Finding the pressure that gives BAs (zinc blende) the lattice parameter a I want

The question is at which pressure the lattice parameter a of BAs (zinc blende) reaches 4.709 Å, within 0.005 Å, and PBE calculations in VASP are used to find it. Only 0, 3, 6, 9 and 12 GPa are available as settings for the runs.

At 0 GPa, the first result is 4.816 Å.

Because pressure usually shortens the lattice parameters, a result that is too high points toward 6 GPa. Running that setting gives 4.750 Å.

Following a linear estimate based on the last two runs, the target lies near 9.7 GPa. The nearest available choice, 9 GPa, gives 4.721 Å.

The last step went the right way but not far enough, so the next run is further on at 12 GPa, giving 4.694 Å.

Both 9 GPa and 12 GPa were run, and the target of 4.709 Å sits between their results, but neither is close enough to count. Of the two, 9 GPa is closer at 4.721 Å. Drawing a straight line between the two results gives an estimate of about 10.3 GPa.